We look for a crystal among 10 crystals of space group P4/mmm with an entropy at 298 K of 18.28 J/(K·mol of atoms), to within 0.90 J/(K·mol of atoms). Each candidate is calculated separately, using PBEsol in Quantum ESPRESSO. Earlier calculations give the mean nearest-neighbour distance of each candidate, listed in the table below.

```
candidate  mean nearest-neighbour distance (Å)
MgZnO2                                    2.12
MgCdO2                                    2.26
K4SeS                                     3.20
ScAlN2                                    2.15
Na4SeS                                    2.86
La2SbP                                    3.11
AlCuIr2                                   2.57
Ba2SeS                                    3.23
Li4SeS                                    2.49
TiTaCN                                    2.16
```

The search is guided by a trend seen in earlier results for crystals of space group P4/mmm. Those with a larger mean nearest-neighbour distance mostly also have a higher entropy at 298 K.

For the first candidate, AlCuIr2, the calculation gives 31.30 J/(K·mol of atoms).

The target lies below this result, so the search continues with ScAlN2, which has a smaller mean nearest-neighbour distance of 2.15 Å. It yields 15.46 J/(K·mol of atoms).

Drawing a straight line through the last two results, we expect the target near a mean nearest-neighbour distance of 2.22 Å. The closest remaining candidate is MgCdO2 at 2.26 Å, which gives 24.67 J/(K·mol of atoms).

A linear estimate based on the last two results points to a mean nearest-neighbour distance of about 2.18 Å. The nearest candidate still available is TiTaCN, with 2.16 Å. It gives 18.00 J/(K·mol of atoms).

Since this matches 18.28 J/(K·mol of atoms) within the tolerance, the search ends with this crystal.